### ZrWS2 (Pmm2): solving for the strain along [010] under uniaxial stress that yields a given volume per atom

This search looks for the strain along [010] under uniaxial stress that brings the volume per atom of ZrWS2 (Pmm2) to 15.955 Å³ within 0.007 Å³, using CP2K 2026.2 with rev-vdW-DF2. The settings available for a run are -3, -2, -1 and 0 %, and nothing in between.

To begin, we calculate at 0 %. The result is 16.004 Å³.

We know that stretching a crystal usually gives it more volume. With the current value too high, the workflow steps to −2 % and obtains 15.906 Å³.

A linear estimate from the last two runs suggests −1.0 %. The nearest setting on offer is −1 %, and it gives 15.954 Å³.

This is within the tolerance of the target, so the search stops here.